Target: a volume per atom of 22.9 Å³ for HfSeS (P3m1), within 0.1 Å³. Variable: strain along [0001] under uniaxial stress. Method: rev-vdW-DF2 in CP2K 2026.2. Runs can be made only at -4.5, -3, -1.5 and 0 %. Settings in between cannot be run.

Start at 0 %. Result: 23.2 Å³. Because stretching a crystal usually gives it more volume and the current value is too high, the next setting to try is -1.5 %. This yields 22.9 Å³. This lies within the tolerance. The search ends.